At which strain along [001] under uniaxial stress does the volume per atom of SiGe (Pmma) come to 21.874 Å³? The answer is found by calculations with PBE in VASP. A deviation of up to 0.010 Å³ is accepted. Calculations are restricted to the settings -2.4, -1.6, -0.8 and 0 %.

Run one uses -1.6 %. It yields 21.953 Å³.
The value so far is too high. Since stretching a crystal usually gives it more volume, the next setting is taken from the side this points to. That setting is -2.4 %. It gives 21.874 Å³.
This value lies within the tolerance. The search is complete after two runs.